For LiNbO3 (R3c), we searched for the pressure at which the elastic constant C11 equals 273.3 GPa to within 4.0 GPa, using PET-OMAD-S as implemented in UPET 0.3.1. The setting can take only the values 0, 4, 8 and 16 GPa, and no other values were available for the calculations.

The first run, at 0 GPa, gives 199.9 GPa. Because the first run was made at an extreme setting and its value came out too low, the search can move in one direction only. With 4 GPa, the result is 222.3 GPa.

The linear estimate based on the last two runs is about 13.1 GPa. At 16 GPa, the nearest setting available, the result is 275.2 GPa. This is within the tolerance, so the search is complete.